# Finding the biaxial strain in the (001) plane that gives Cs2SnCl6 (Fm-3m) the wanted in-plane stress

We want to find the biaxial strain in the (001) plane at which Cs2SnCl6 (Fm-3m) has an in-plane stress of 0.10 GPa, within 0.03 GPa. The runs are done with PBEsol in Quantum ESPRESSO 7.5. Keep in mind that calculations are available only at -1.5, -0.75, +0.75 and +1.5 %, so the answer has to be one of these settings.

The calculation at -0.75 % comes out at -0.15 GPa.
So far the result is too low. Recall that more stretching needs more tensile stress. Following that, we try +1.5 % next and obtain 0.25 GPa.
Fitting a straight line to the last two results suggests +0.66 %. Rounding to the nearest available setting, we run +0.75 % and get 0.12 GPa.
That is close enough to the target of 0.10 GPa, and the search ends after three runs.